We want to find the biaxial strain in the (100) plane at which KLaZr2O6 (I-42m) has a mean nearest-neighbour distance of 2.234 Å, with a tolerance of 0.001 Å. To do this, we run MACE-MPA-0 calculations in MACE at several settings. The available settings are 0, +1.5, +3 and +4.5 %. Any answer therefore has to be one of these values.

A first run at 0 % returns 2.223 Å. The result so far is too low. Since stretching a crystal usually moves its atoms apart, the next setting should lie on the side that corrects this, so we ran +1.5 %, which gave 2.234 Å. That is close enough to the target of 2.234 Å, and no further runs were needed. In total the search took two runs.